Calculations with GFN1-xTB in tblite 0.8.0 were used to find the biaxial strain in its plane at which the mean nearest-neighbour distance of W3MoSe6S2 (single layer) is 2.455 Å, within 0.002 Å. There are no runs outside -3, -1.5, 0, +1.5 and +3 %, so intermediate settings cannot be checked.

The initial calculation at 0 % gives 2.474 Å. The value so far is too high. Since stretching a crystal usually moves its atoms apart, the next setting to try is −3 %, which gives 2.456 Å. That is within the tolerance of the target, so the search stops here after two runs.